## A hunt through crystals that contain niobium for a given volume per atom

We have 12 crystals that contain niobium and want one with a volume per atom of 10.5 Å³, give or take 0.8 Å³. Each candidate gets its own PBE calculation in VASP 6.6.1.

For each candidate, the table lists the mean atomic mass, which is known beforehand.

```
candidate  structure  mean atomic mass (u)
NbH            P-62m                 46.96
NbBr3         P4/mmm                 83.15
NbSiO4        P6/mmm                 30.83
Zr2NbN3       P4/mmm                 52.90
NbAl2N3       P6/mmm                 31.48
NbPdSe4        P-3m1                 85.87
TiNbAs6        Fm-3m                 73.79
NbAgCl3     P6_3/mmc                 61.43
NbSn2       fluorite                110.11
Nb5N           P-6m2                 79.76
NbSi          P4/mmm                 60.50
TaNb3F2         R-3m                 82.94
```

The search draws on a trend in earlier results for crystals that contain niobium. Those with a higher mean atomic mass mostly show a larger volume per atom. The first candidate is TiNbAs6, and its volume per atom comes out at 30.1 Å³. That is too high, so we pick a crystal with a lower mean atomic mass: NbSiO4, with 30.83 u. It gives 9.6 Å³. Drawing a straight line through the latest two points, we expect the target at a mean atomic mass of about 32.72 u. NbAl2N3, with 31.48 u, is the nearest choice and returns 10.4 Å³. With that, the search finds its crystal and ends.